**Matching a desired bulk modulus within a set of crystals that contain calcium**

Among 9 crystals that contain calcium, I looked for one with a bulk modulus of 53.69 GPa within 1.00 GPa, calculating the bulk modulus with PBEsol in SIESTA 5.4.2 for one candidate at a time.

The following table gives the previously calculated volume per atom for each candidate.

| candidate | volume per atom (Å³) |
|---|---|
| CaCdAg4I2N2 (I4/mmm) | 19.40 |
| CaWO3 (cubic perovskite) | 12.23 |
| CaCuSi (P-62m) | 17.81 |
| Ca3AuN (Pm-3m) | 21.66 |
| Ca3GeN (Pm-3m) | 21.61 |
| CaMg2Bi2 (P-3m1) | 29.82 |
| CaSn3Se4 (Pm-3m) | 26.75 |
| SrCaNCl (R3m) | 20.45 |
| CaZn2SbAs (P3m1) | 22.70 |

For crystals that contain calcium, previous results indicate that the bulk modulus is mostly lower when the volume per atom is larger. This guided my selection.

The first candidate was Ca3GeN, for which I obtained a bulk modulus of 61.50 GPa. The value exceeds the target. I therefore chose a candidate with a larger volume per atom, namely CaZn2SbAs (22.70 Å³), and obtained 57.80 GPa. This is too high, so I turned to a crystal with a larger volume per atom: CaSn3Se4, whose volume per atom is 26.75 Å³. It gave 55.58 GPa. With the result too high, I selected CaMg2Bi2, which has a larger volume per atom of 29.82 Å³. It yielded 39.04 GPa. The search did not yield a crystal with the target value of 53.69 GPa. From the trend in my results and the rule I followed, the volume per atom of such a crystal should lie between 26.75 Å³ and 29.82 Å³, but no candidate that I have not yet computed falls there. The closest was CaSn3Se4, with 55.58 GPa.